The aim is to find the share of N replaced by As at which the volume per atom of AlN (wurtzite) reaches 22.463 Å³, within 0.600 Å³. This is determined by calculations with LDA in GPAW 26.7.0. Runs can be carried out at 0, 16.7, 66.7, 83.3 and 100 % only.

At 16.7 %, the starting point, the calculation returns 11.711 Å³.
This is too low. Since a single run does not show in which direction to move, a second run is made at 0 %, giving 10.270 Å³.
The last step went in the wrong direction, so the next run is made on the other side, at 66.7 %. It gives 17.213 Å³.
Since the previous step moved toward the target without reaching it, the setting is advanced to 83.3 %, where the result is 19.683 Å³.
The direction of the last step was correct, though the target was not yet reached. A run at 100 %, further along, yields 22.377 Å³.
This value agrees with the target of 22.463 Å³ within the tolerance, so no further run is required.